### Finding the pressure that gives MgZnO2 (C2/m) its target change in volume per atom

This part of the work searches over pressure for MgZnO2 (C2/m) until its change in volume per atom matches −4.85 % to within 0.20 %, using r2SCAN calculations in the unnamed plane-wave code. For now, the set of settings we can run is limited to 2.5, 5, 7.5 and 10 GPa.

At 2.5 GPa, the starting point, the result is −1.35 %.
A value that is too high from the very end of the range narrows things down to one side. Our next run therefore used 7.5 GPa, and it returned −3.79 %.
A straight line through the last two runs reaches the target at about 9.7 GPa. The nearest setting we can use is 10 GPa, which gives −4.91 %.
That result falls inside the tolerance, which completes the search.